Question: which of 12 crystals of space group P3m1 reaches a minimum optical phonon frequency of 55 cm⁻¹, within 6 cm⁻¹? I compute candidates one by one using PBEsol in VASP 6.6.1.

Known volumes per atom from earlier calculations, one per candidate:

<table>
<tr><th>candidate</th><th>volume per atom (Å³)</th></tr>
<tr><td>YCuTe2</td><td>27.050</td></tr>
<tr><td>Sc3Ga2InN6</td><td>13.440</td></tr>
<tr><td>InCuAu2</td><td>16.988</td></tr>
<tr><td>TiAlCu</td><td>14.430</td></tr>
<tr><td>Al3GaIn2N6</td><td>12.220</td></tr>
<tr><td>Mg3Zn2CdTe6</td><td>31.677</td></tr>
<tr><td>Ga2InAsN2</td><td>16.241</td></tr>
<tr><td>Zn2TeS</td><td>23.465</td></tr>
<tr><td>HgCdSe2</td><td>28.671</td></tr>
<tr><td>AlIn2Bi3</td><td>35.851</td></tr>
<tr><td>TaSi2B</td><td>13.581</td></tr>
<tr><td>YScO3</td><td>12.106</td></tr>
</table>

For crystals of space group P3m1, earlier results show volume per atom and minimum optical phonon frequency mostly moving in opposite directions: a larger volume per atom usually means a lower minimum optical phonon frequency. I pick candidates accordingly. The first candidate is TiAlCu, and its minimum optical phonon frequency comes out as 88 cm⁻¹. That is too high, so I turn to a crystal with a larger volume per atom: InCuAu2, at 16.988 Å³. It gives 49 cm⁻¹. It matches the target of 55 cm⁻¹, and I stop after two runs.